# Finding the biaxial strain in the (001) plane that gives Rb2S (antifluorite) the wanted volume per atom

Using PBE+D3(BJ) in CP2K, we look for the biaxial strain in the (001) plane at which Rb2S (antifluorite) has a volume per atom of 37.658 Å³, give or take 0.080 Å³. The settings we can compute are limited to -1.6, -0.8, 0, +0.8 and +1.6 %.

The starting point is 0 %, with a result of 38.475 Å³. So far the result is too high. We know that stretching a crystal usually gives it more volume, and that points the search toward -0.8 %. The run with -0.8 % gave 38.067 Å³. Following a straight line through the last two runs, the target falls at about -1.60 %. So the next run is at -1.6 %, the nearest available setting, giving 37.664 Å³. That is inside the tolerance for a target of 37.658 Å³, so we stop after three runs.